## Screening of films with (11-20) faces for a target ionisation energy

The search concerns which of 13 films with (11-20) faces has an ionisation energy of 3.7 eV to within 0.1 eV. Candidates are evaluated one by one using PBEsol in SIESTA. Structural relaxation was performed separately, using PBE, before the properties were computed. Earlier calculations provide the band gap of every candidate, and these values are collected below.

| candidate | crystal structure | film | band gap (eV) |
|---|---|---|---|
| Si6GeC(11-20) | P3m1 | 7.4 Å | 0.515 |
| ZnSiN2(11-20) | P3m1 | 4.6 Å | 1.187 |
| GaInSbAs(11-20) | P3m1 | 8.7 Å | 1.040 |
| LiBC(11-20) | P6_3/mmc | 4.1 Å | 0.218 |
| Mg2SeS(11-20) | P3m1 | 8.3 Å | 3.036 |
| Al2PN(11-20) | R3m | 5.2 Å | 0.712 |
| ZnAlInO4(11-20) | R3m | 4.9 Å | 1.237 |
| MgScGaO4(11-20) | R3m | 5.0 Å | 3.030 |
| BeGeAs2(11-20) | R3m | 3.9 Å | 1.046 |
| GaAlAs2(11-20) | P3m1 | 6.1 Å | 0.938 |
| Al2In3As4P(11-20) | R3m | 6.3 Å | 0.512 |
| Ge(11-20) | R-3 | 7.5 Å, H-capped | 1.013 |
| ScGaN2(11-20) | P3m1 | 5.1 Å | 1.517 |

Among films with (11-20) faces, a higher ionisation energy has mostly been found together with a larger band gap in earlier work. The selection is guided accordingly.

1. The first candidate, Al2PN(11-20), yields an ionisation energy of 5.1 eV.
2. Since this result is too high, a crystal with a smaller band gap is selected next: LiBC(11-20), with 0.218 eV, which gives 3.7 eV.

The target of 3.7 eV is thus met by this crystal, and no further candidates were examined.